Matching a target band gap within crystals of three elements

I want to find which of 14 crystals of three elements has a band gap of 0.879 eV, within 0.100 eV. I calculate the band gap one candidate at a time with mBJ in VASP. The geometries come from an earlier relaxation with PBEsol.

For each candidate the table gives the known mean atomic mass.

| candidate | mean atomic mass (u) |
|---|---|
| GaAl3As4 (Pm) | 56 |
| Al2InN3 (I-4m2) | 35 |
| ZnNi3O4 (R-3m) | 38 |
| CdSnO3 (R32) | 56 |
| ZnGeN2 (Pmn2_1) | 42 |
| AlIn2Sb3 (Cm) | 104 |
| K2PtC2 (P-3m1) | 59 |
| TiSnO3 (cubic perovskite) | 43 |
| HfTiO4 (P2/c) | 48 |
| YGaN2 (P3m1) | 47 |
| MgZnO2 (Pmmm) | 30 |
| KLiSe2 (P6_3/mmc) | 51 |
| OsSnSe (Pmn2_1) | 129 |
| AlB5N6 (R3) | 14 |

For crystals of three elements, earlier results suggest that the band gap is mostly smaller when the mean atomic mass is higher. I pick the next candidate with this in mind. Starting with TiSnO3, I obtain a band gap of 1.438 eV. To bring the value down I go to a higher mean atomic mass: KLiSe2 at 51 u gives 1.581 eV. With KLiSe2 the value went the wrong way, contrary to the rule of thumb. The mean atomic mass alone does not decide it, and I go on. To bring the value down I go to a higher mean atomic mass: K2PtC2 at 59 u gives 1.454 eV. Going by a straight line through the last two results, the target lies near a mean atomic mass of 95 u. The closest remaining candidate is AlIn2Sb3, at 104 u, which gives 0.907 eV. This crystal meets the target within the tolerance, and I stopped after four runs.